Among 14 crystals that contain antimony, one with a band gap of 0.45 eV, within 0.05 eV, is sought. Candidates are calculated one at a time with PBE+rVV10L in VASP 6.6.1. The calculations start from structures relaxed earlier with PBE+D3(BJ). For all candidates, the mean atomic mass is known in advance:

| candidate | mean atomic mass (u) |
|---|---|
| SbAs3Te3Se3 (Pm) | 96.6 |
| LiSbO2 (P3m1) | 40.2 |
| BiSbS3 (Cm) | 85.4 |
| Bi3SbTe6 (Pm) | 151.4 |
| NbSbAs2I2 (P-6m2) | 103.1 |
| BiSbTe3 (Cm) | 142.7 |
| Bi3SbTe3Se3 (Pm) | 136.8 |
| Sc3SbTe3Se3 (Pm) | 87.6 |
| In3SbTe3Se3 (Pm) | 108.6 |
| TaSbAs2I2 (P-6m2) | 117.7 |
| BiSbAs2I2 (P-6m2) | 122.4 |
| Sb2PI2Cl (Pmc2_1) | 94.0 |
| SbBrO (P4/nmm) | 72.6 |
| BiSbS3 (C2/m) | 85.4 |

Since earlier results for crystals that contain antimony mostly pair a higher mean atomic mass with a smaller band gap, the search is steered accordingly.

First, BiSbTe3 is calculated, giving 0.00 eV. Since the result is too low, TaSbAs2I2 is taken next, with its lower mean atomic mass of 117.7 u. It gives 0.00 eV. The result is too low, which points to a lower mean atomic mass. The next candidate is therefore Sc3SbTe3Se3, with a mean atomic mass of 87.6 u, and it gives 0.69 eV. A straight line through the last two results puts the target at a mean atomic mass of about 98.1 u. Of the crystals left, SbAs3Te3Se3 comes nearest, at 96.6 u, and gives 0.00 eV. A linear estimate from the last two results places the target near a mean atomic mass of 90.7 u. The closest remaining candidate is Sb2PI2Cl (94.0 u), which gives 0.46 eV. The result meets the target of 0.45 eV within the tolerance, so this is the crystal sought.